Pressure needed for Mg3Zn2O5 (R-3m) to reach a target mean nearest-neighbour distance

Calculations with rigid-ion Morse in LAMMPS 22 Jul 2025 were run to find the pressure that brought the mean nearest-neighbour distance of Mg3Zn2O5 (R-3m) to 2.096 Å within 0.001 Å. Only the settings 0, 2, 4 and 8 GPa were available for runs.

Run one was done at 4 GPa and gave 2.089 Å.

Because pressure usually brings the atoms closer together, and because the value so far was too low, the search continued with 0 GPa. This run gave 2.103 Å.

The last two runs, joined by a straight line, indicated about 2.0 GPa. At 2 GPa, the closest available, the result was 2.096 Å.

That value lay within the tolerance, and the search was closed.

All runs from the steps above were collected in the table below, earliest first.

\begin{tabular}{lr}
\hline
pressure (GPa) & mean nearest-neighbour distance (Å) \\
\hline
4 & 2.089 \\
0 & 2.103 \\
2 & 2.096 \\
\hline
\end{tabular}